At which biaxial strain in the (0001) plane does the mean nearest-neighbour distance of LaAlO3 (R-3c) come to 2.0542 Å, within 0.0010 Å? Calculations with PBE, run in VASP, are used to answer this. Runs are restricted to the settings -0.8, 0, +0.8 and +1.6 %.

First, 0 % is tried, giving 2.0359 Å.

The value so far is too low. Since stretching a crystal usually moves its atoms apart, +1.6 % was run next. It gave 2.0539 Å. The target is reached within the tolerance, and the search is stopped.